Calculations with HSE06 in VASP search 11 crystals that contain zinc for a band gap of 2.3 eV, within 0.2 eV. One candidate is calculated at a time. The calculations used structures relaxed beforehand with PBEsol. For all candidates, the mean atomic mass is known in advance. The values are as follows.

| candidate | structure | mean atomic mass (u) |
|---|---|---|
| ZnS | zinc blende | 48.7 |
| Zn3CdTe2SeS | Amm2 | 84.3 |
| Zn3HgSe4 | P-43m | 89.1 |
| ZnWS4 | P2/c | 62.9 |
| ZnCd3Se3S | Cm | 83.9 |
| Mg3ZnO4 | C2/m | 25.3 |
| Mg5ZnSeS5 | P2 | 35.5 |
| ZnO | zinc blende | 40.7 |
| Zn2Be3CdTe3Se3 | P31m | 74.2 |
| TiZnN2 | I-42d | 35.3 |
| ZnCdCu4Pb2Te8 | Amm2 | 116.7 |

Earlier results for crystals that contain zinc show that those with a higher mean atomic mass mostly have a smaller band gap. This trend guided the choice of candidates. The first calculation, for ZnCdCu4Pb2Te8, gives 0.0 eV. This falls short of the target. Zn2Be3CdTe3Se3 is chosen next, since its mean atomic mass of 74.2 u is lower. The result is 2.4 eV. This crystal is the one sought. The search needed two runs in total.